Selecting from sheets that contain bromine by minimum direct gap

Among 8 sheets that contain bromine, we look for one with a minimum direct gap of 3.7 eV, within 0.1 eV. The minimum direct gap is calculated with r2SCAN+D3(BJ) using the unnamed plane-wave code, for one candidate after another. For each candidate, the mean nearest-neighbour distance is known from earlier calculations:

| candidate | form | mean nearest-neighbour distance (Å) |
|---|---|---|
| IrBr3 | single layer | 2.49 |
| BiBrO | single layer | 2.61 |
| TiPBr | single layer | 2.49 |
| CdBr2 | turned 180°, Br over a deeper Br | 2.78 |
| Ti4BrN4Cl3 | 2 layers | 2.16 |
| AuBr | single layer | 2.48 |
| NbBr2O | single layer | 2.22 |
| Nb2SeS3Br4 | single layer | 2.43 |

Since earlier results for sheets that contain bromine show that a larger mean nearest-neighbour distance mostly goes with a larger minimum direct gap, we can use the mean nearest-neighbour distance to guide the choice. Our first choice is NbBr2O, and its minimum direct gap turns out to be 1.3 eV. As the value falls short of the target, a crystal with a larger mean nearest-neighbour distance is chosen next. This is CdBr2, at 2.78 Å, and the result is 3.7 eV. This crystal therefore meets the target, and the search stops after two runs.